## Volume per atom of Al2GaInO6 (R3) as a function of biaxial strain in the (0001) plane

For Al2GaInO6 (R3), we searched for the biaxial strain in the (0001) plane at which the volume per atom equals 9.735 Å³ to within 0.030 Å³, using PBE as implemented in VASP 6.6.1. Runs could be performed only at -2, -1, 0, +1 and +2 %.

Starting at 0 %, we obtain 10.009 Å³. At this point the value is too high. It is known that stretching a crystal usually gives it more volume. Following this, we chose -1 %, which gives 9.873 Å³. A straight line through the last two runs reaches the target at about -2.0 %. The nearest available setting is -2 %, which gives 9.739 Å³. That result lies within the tolerance, so the search stops after three runs.